## Setting the in-plane stress of Hf2SiSnO8 (P-1) by biaxial strain in the (010) plane

The question is at which biaxial strain in the (010) plane the in-plane stress of Hf2SiSnO8 (P-1) reaches 2.1 GPa, within 0.4 GPa. I answered it with PBEsol calculations in VASP 6.6.1. The runs are limited to -1, -0.5, +0.5 and +1 %.

At -0.5 %, the first result is -1.9 GPa. Right now the value is too low. Since more stretching needs more tensile stress, I moved to +1 %. The value there is 3.7 GPa. The linear estimate from the last two runs is about +0.57 %. I used +0.5 %, the closest setting, and got 1.9 GPa. That result meets the target within the tolerance. No further runs are needed.